### Which thickness of a film with (001) faces gives BeO (P4_2/mnm) the electron affinity we want?

The task is to find the thickness of a film with (001) faces at which BeO (P4_2/mnm) has an electron affinity of 1.54 eV, within 0.01 eV, using PBEsol calculations in Quantum ESPRESSO. The search is confined to 5.4, 8.1, 10.8 and 13.4 Å, as these are the only settings at which runs can be made.

A first calculation is made at 8.1 Å. It returns 1.60 eV.

With the value too high and no direction yet known, the next calculation goes to 10.8 Å. It returns 1.54 eV. This lands close enough to the target of 1.54 eV, and the search stops there.